The following question is considered: at which strain along [0001] under uniaxial stress is a density of 8.478 g/cm³ obtained for NbMoCN (P3m1), within 0.004 g/cm³? It is answered by calculations with PET-MAD-S 1.6 in UPET. The settings open to calculation are restricted to 0, +0.5, +1 and +1.5 %.

The starting point is 0 %, for which 8.504 g/cm³ is found. Because the current result is too high and stretching a crystal usually lowers its density, the search proceeds to +1 %. The value found there is 8.449 g/cm³. From a straight line through the two most recent results, the target is expected at about +0.47 %. At +0.5 %, the closest setting available, 8.478 g/cm³ is obtained. With this result the target of 8.478 g/cm³ is reached within the tolerance, and the search is ended.

The runs described above are listed in the table below in the order in which they were carried out.

| strain (%) | density (g/cm³) |
|---|---|
| 0 | 8.504 |
| 1 | 8.449 |
| 0.5 | 8.478 |